# Search over strain along [11-20] under uniaxial stress for a target uniaxial stress of MoSeS (R3m)

This search looked for the strain along [11-20] under uniaxial stress that brought the uniaxial stress of MoSeS (R3m) to 3.70 GPa, within 0.40 GPa, using PBE+D3(BJ) calculations in VASP. Runs were possible only at -2, -1, +1 and +2 %.

At +1 %, the first result was 1.85 GPa. The last value was too low. The next setting, +2 %, was taken from the side indicated by the fact that more stretching needs more tensile stress, and the run gave 3.55 GPa. Since this lay within the tolerance, the search was complete.